Using VASP 6.6.1 with r2SCAN, we search for the biaxial strain in the (11-20) plane at which AlGa4Sb5 (R3m) has a strain normal to the plane of 0.401 %, to within 0.090 %. Runs can be done at -1.6, -0.8, +0.8 and +1.6 %, but not at any setting in between or beyond.

We start at +1.6 % and get −0.803 %.

The current result is too low. Given that a crystal that is stretched in a plane usually gets thinner across it, the setting −0.8 % is the sensible next step, and it yields 0.458 %.

That is close enough to the target of 0.401 %, so the search ends after two runs.